For SiGe2SnO8 (P-1), the biaxial strain in the (001) plane was sought at which the calculated volume per atom equals 9.59 Å³ within 0.01 Å³. All runs used MS2 in GPAW. At -0.5, 0, +0.5 and +1 %, and at no other setting, runs could be performed.

A value of 9.66 Å³ is obtained in the first run, at 0 %. It is known that stretching a crystal usually gives it more volume. With the current value too high, -0.5 % is chosen next and yields 9.59 Å³. Since this is within the tolerance, no further runs are needed, and the search is complete after two runs.